**Finding the strain along [111] under uniaxial stress that gives LiMgSn (half-Heusler) a set volume per atom**

At which strain along [111] under uniaxial stress does the volume per atom of LiMgSn (half-Heusler) reach 21.584 Å³, within 0.010 Å³? PBEsol calculations in VASP 6.6.1 answer this. No setting other than 0, +1, +2 and +3 % can be run.

A first calculation at +2 % yields 21.509 Å³.
So far the result is too low, and stretching a crystal usually gives it more volume. The search therefore moves to +3 % and obtains 21.582 Å³.
The result is close enough to 21.584 Å³, and the search ends here.